# Looking through crystals that contain sodium for a set value of maximum zone-centre phonon frequency without LO shift

Which of these 15 crystals that contain sodium comes to a maximum zone-centre phonon frequency without LO shift of 895.20 cm⁻¹ within 30.00 cm⁻¹? Candidates are taken one at a time, with MACE-MPA-0+D3(BJ) calculations in MACE 0.3.16. For each candidate, the mean nearest-neighbour distance from previous calculations is listed below.

```
candidate	mean nearest-neighbour distance (Å)
NaGeNO (Pca2_1)	1.9024
Na2NbAsO6 (R32)	1.8616
NaTaSO2 (P4/mmm)	2.2388
Na3GaO3 (C2/m)	2.0285
NaCoO2 (R-3m)	2.0532
Na5Br2Cl3 (C2/m)	2.7989
Na2GeS3 (Cmc2_1)	2.3878
NaLaZr2O6 (P4/mmm)	2.2278
NaLiNb2Se6 (R3)	2.5139
Na2TaNbO6 (R-3)	2.0698
NaLiTaNbSe6 (R3)	2.5221
Na2InH4ClO4 (P4/nmm)	1.4152
NaLiTaNbO6 (R3)	1.9761
NaLaAu4O8 (I-4)	2.0996
NaLiTaNbS6 (R3)	2.3705
```

Among crystals that contain sodium, a larger mean nearest-neighbour distance has mostly gone with a lower maximum zone-centre phonon frequency without LO shift in earlier results. The search uses this as a guide.

First up is NaLiTaNbS6, which gives 448.37 cm⁻¹. Too low. Moving to a smaller mean nearest-neighbour distance, we try NaLaZr2O6 (2.2278 Å), which gives 789.47 cm⁻¹. The value falls short, so we pick NaLaAu4O8, with a smaller mean nearest-neighbour distance of 2.0996 Å. Result: 599.97 cm⁻¹. With NaLaAu4O8 the value moved away from the target rather than towards it, which shows that mean nearest-neighbour distance is not the whole story. The search continues. As the result is below the target, the next candidate should have a smaller mean nearest-neighbour distance. NaLiTaNbO6, at 1.9761 Å, comes out at 911.94 cm⁻¹. This is the crystal we were looking for, so the search stops here.